Candidates: 11 single layers that contain tellurium. Target: a work function of 5.318 eV, within 0.030 eV. Method r2SCAN+rVV10, code VASP, one candidate per run.

Candidates and their mean nearest-neighbour distance, from prior calculations:

```
candidate   mean nearest-neighbour distance (Å)
ZrHfSn2Te8                               2.8967
GeTeSe                                   2.6518
WTeSe                                    2.6096
NbTe2                                    2.8122
NbWTe4                                   2.7401
PtTe                                     2.5987
In2GeTe4                                 2.9024
Ti2Te2C                                  2.3793
ReTeSe                                   2.5872
TaTe2                                    2.8006
HfTaTe2S2                                2.5968
```

Earlier results for single layers that contain tellurium show that those with a larger mean nearest-neighbour distance mostly have a larger work function. This guides the choice.

First calculated: WTeSe, at 4.560 eV. The result falls short of the target. Next is a crystal with a larger mean nearest-neighbour distance, ZrHfSn2Te8 (2.8967 Å), which gives 5.207 eV. This is too low, so the next candidate has a larger mean nearest-neighbour distance: In2GeTe4, with 2.9024 Å. It gives 5.332 eV. This is the crystal sought, and the search ends.